# Finding the biaxial strain in the (0001) plane that gives SiC (P6_3mc) a chosen mean nearest-neighbour distance

We want to know at which biaxial strain in the (0001) plane the mean nearest-neighbour distance of SiC (P6_3mc) reaches 1.875 Å, within 0.001 Å. We answer this with MEAM calculations in LAMMPS. Runs are available at -1, 0, +1 and +2 % and at no other settings.

Starting at 0 %, we get a result of 1.886 Å. The value obtained so far is too high. Since stretching a crystal usually moves its atoms apart, the next run uses -1 %, which gives 1.874 Å.

This is within the tolerance, so the search is complete. By interpolation, the setting for exactly 1.875 Å lies at about -0.92 %.